Our aim is a maximum gap near the Fermi level of 0.802 eV for Cu2O (Pn-3m), within 0.030 eV, by choosing the share of Cu replaced by Be. We find the right setting through r2SCAN calculations done with the unnamed code. Only the following settings can be computed: 0, 3.12, 6.25 and 12.5 %.

Our starting point is 3.12 %. There the result is 0.667 eV. This is too low, and a single run does not tell us which way to go, so we make a second run at 12.5 %. It gives 0.293 eV. Since the last change went in the wrong direction, we turn to 0 %, on the opposite side. The result is 0.794 eV. That lies close enough to the target of 0.802 eV, and the search is complete after three runs.